This search covers 8 crystals of three elements. It seeks a transverse speed of sound of 2.01 km/s (tolerance 0.10 km/s) and calculates it with GFN1-xTB in tblite for one candidate at a time.

For each candidate, the mean nearest-neighbour distance from earlier calculations is as follows.

```
candidate  structure  mean nearest-neighbour distance (Å)
Al3AsP2        P-4m2                               2.3945
GaIn2P3         P3m1                               2.4951
In2AsP         I-42d                               2.5932
V5CN4           I4/m                               2.0013
In3AsP2       P6_3mc                               2.5898
B5As2P3           C2                               1.9926
Si3GeC4        P-43m                               1.9457
Ga3AsP2         P3m1                               2.4482
```

Guide for crystals of three elements, from earlier results: a larger mean nearest-neighbour distance mostly comes with a lower transverse speed of sound.

Al3AsP2 is run first and yields 3.52 km/s. Too high, so next is In3AsP2, with its larger mean nearest-neighbour distance (2.5898 Å). It comes out at 2.08 km/s. With this result the search is complete: this crystal meets 2.01 km/s.